There are 9 crystals with the Heusler structure that contain nickel. We need one with a maximum atomic spin moment of 3.36 μB within 0.10 μB. Each candidate is run separately with PBE in FLEUR.

Earlier runs already give the density of states near the Fermi level for all candidates. See the table.

| candidate | DOS within 0.2 eV of the Fermi level (states/eV per atom) |
|---|---|
| MnNi2Si | 0.686 |
| GaNi2Ru | 1.440 |
| MnTlNi2 | 0.709 |
| MnGaNi2 | 0.695 |
| VNi2Sn | 1.255 |
| MnInNi2 | 0.698 |
| VNi2Pb | 1.458 |
| MnNi2Ge | 0.672 |
| MnNi2Sn | 0.651 |

The choice follows a trend seen in earlier results. For crystals with the Heusler structure that contain nickel, those with a higher density of states near the Fermi level mostly have a smaller maximum atomic spin moment.

We start with VNi2Sn. Result: 0.74 μB. Too low. We choose MnNi2Ge, with a lower density of states near the Fermi level of 0.672 states/eV per atom. It gives 3.37 μB. This is the crystal in question, and the search is done.